## Screening crystals that contain indium by minimum direct gap

We look for the crystal among 14 crystals that contain indium whose minimum direct gap is 0.525 eV, within 0.030 eV, and calculate the minimum direct gap of one candidate at a time with r2SCAN+D3(BJ) in GPAW 26.7.0. The crystal structures rest on a relaxation with PBE+D3(BJ), carried out before the present calculations. The known mean atomic mass of the candidates is collected in the following table.

| candidate | mean atomic mass (u) |
|---|---|
| GaInSe2 (Cm) | 85.6 |
| Ga4In4Se5S3 (P3m1) | 76.8 |
| GaIn3Se4 (P3m1) | 91.3 |
| Ga6In2Se5S3 (P3m1) | 71.2 |
| In8Te3Se3S2 (Pm) | 100.1 |
| Ga2In6Se5S3 (Pm) | 82.5 |
| AlInPCl (R3m) | 52.1 |
| In4SeS3 (P3m1) | 79.3 |
| InTe (P-6m2) | 121.2 |
| Ga2In2TeSe3 (P3m1) | 91.7 |
| Ga3InSe3S (P3m1) | 74.1 |
| In2IBrO2 (P4mm) | 78.1 |
| Ga3InSe4 (P3m1) | 80.0 |
| GaInTeSe (P3m1) | 97.8 |

Earlier results indicate that, within crystals that contain indium, the minimum direct gap is mostly smaller where the mean atomic mass is higher. This trend guides the selection. First in line is GaInTeSe, with a calculated minimum direct gap of 0.330 eV. To raise the result, the next candidate is GaInSe2, whose mean atomic mass of 85.6 u is lower. It gives 0.910 eV. The last two results, joined by a straight line, reach the target at a mean atomic mass of about 93.7 u. Next comes Ga2In2TeSe3, the closest left at 91.7 u, which gives 0.533 eV. This crystal is the one the search looks for, so the search ends.